An elastic constant C11 to order: choosing from crystals of space group P-3m1

Using MACE-MPA-0 in MACE 0.3.16, I searched 15 crystals of space group P-3m1 for an elastic constant C11 of 522 GPa, within 20 GPa, one calculation at a time.

The table below lists the volume per atom for every candidate, taken from earlier calculations.

\begin{tabular}{lr}
\hline
candidate & volume per atom (Å³) \\
\hline
Ti2NbCN2 & 10.144 \\
SrCd2As2 & 26.468 \\
TiNb2N3 & 10.449 \\
MnZnTe2 & 24.546 \\
YNbBe2Si2 & 14.913 \\
MgCu2SiS4 & 19.657 \\
TaNbC & 13.906 \\
K3I2Cl & 41.102 \\
YbLaAl2O6 & 12.884 \\
Ta3Nb3C2S4 & 14.528 \\
Gd2O3 & 14.433 \\
Fe5CoTe6 & 18.324 \\
YScIn2O6 & 13.989 \\
Zr4Nb2CN5 & 11.798 \\
CrAuTe2 & 24.003 \\
\hline
\end{tabular}

Earlier results offer a useful hint for crystals of space group P-3m1. Those with a larger volume per atom mostly have a lower elastic constant C11, so I chose with that in mind.

The search opens with MnZnTe2, whose elastic constant C11 turns out to be 66 GPa. That is too low, so next comes a crystal with a smaller volume per atom: TiNb2N3, with 10.449 Å³. It gives 470 GPa. The result is below the target, so I picked Ti2NbCN2, whose volume per atom is smaller at 10.144 Å³. It gives 518 GPa. That meets the target of 522 GPa, so this crystal is the one.